We search 14 crystals of space group Pmm2 that contain tin for one with a Young's modulus of 33 GPa within 6 GPa, calculating the Young's modulus with SevenNet-0 in SevenNet for one candidate at a time.

Earlier calculations provide the volume per atom for every candidate, as the following table shows.

| candidate | volume per atom (Å³) |
|---|---|
| Ni3Ag3Sn2 | 16.123 |
| Ba4ZrTi2SnO12 | 14.376 |
| NiAu2Pd3Sn2 | 16.879 |
| Li3Ag3Sn2 | 18.467 |
| NiCu5Sn2 | 14.076 |
| Ni3Cu3Sn2 | 13.507 |
| Co3Cu3Sn2 | 13.504 |
| BaHf2SnO6 | 14.764 |
| ZrSi4Ge4SnC2 | 19.088 |
| Si5Ge6Sn | 22.899 |
| GeSn2Pb | 35.388 |
| AlCu6Sn | 13.430 |
| SiGeSnPb | 30.736 |
| In3Cu2Au2Sn | 20.175 |

Earlier results for crystals of space group Pmm2 that contain tin show that those with a larger volume per atom mostly have a lower Young's modulus, and this trend guides the choice among the candidates. Starting with Ni3Ag3Sn2, we find a Young's modulus of 54 GPa. To bring the value down, we select ZrSi4Ge4SnC2, whose volume per atom of 19.088 Å³ is larger, and obtain 70 GPa. Here ZrSi4Ge4SnC2 breaks the expected trend, ending further from the target, and volume per atom therefore cannot decide alone. The search continues. To bring the value down, we select Si5Ge6Sn, whose volume per atom of 22.899 Å³ is larger, and obtain 68 GPa. This is too high, so we turn to a crystal with a larger volume per atom: SiGeSnPb, with 30.736 Å³, gives 36 GPa. The result identifies this crystal as the one sought.